Starting from 9 crystals of space group Cmmm that contain tungsten, candidates were calculated one by one with SevenNet-l3i5 in SevenNet to find one with a formation energy of -0.0845 eV/atom, within 0.0100 eV/atom. Earlier calculations had already given the mean nearest-neighbour distance for every candidate, as shown in the following table.

<table>
<tr><th>candidate</th><th>mean nearest-neighbour distance (Å)</th></tr>
<tr><td>NbW</td><td>2.80</td></tr>
<tr><td>TaV2W3</td><td>2.64</td></tr>
<tr><td>CoWMoB2</td><td>2.11</td></tr>
<tr><td>AlWS4</td><td>2.35</td></tr>
<tr><td>AlWSe2S2</td><td>2.40</td></tr>
<tr><td>W5Mo</td><td>2.75</td></tr>
<tr><td>AlWSe4</td><td>2.51</td></tr>
<tr><td>FeWMoB2</td><td>2.13</td></tr>
<tr><td>TaW5</td><td>2.75</td></tr>
</table>

Candidates were chosen using a trend seen in earlier results for crystals of space group Cmmm that contain tungsten, where a larger mean nearest-neighbour distance mostly came with a higher formation energy.

The first calculation, for FeWMoB2, gave a formation energy of -0.4153 eV/atom.

This was too low, so a crystal with a larger mean nearest-neighbour distance came next: AlWSe4, with a mean nearest-neighbour distance of 2.51 Å. It gave -0.3135 eV/atom.

Since the value was too low, NbW was calculated next, as its mean nearest-neighbour distance of 2.80 Å was larger. The result was -0.0549 eV/atom.

To bring the value down, a smaller mean nearest-neighbour distance was needed. TaW5, with a mean nearest-neighbour distance of 2.75 Å, came next and gave -0.0799 eV/atom.

The value was within the tolerance, so this crystal was taken as the result of the search.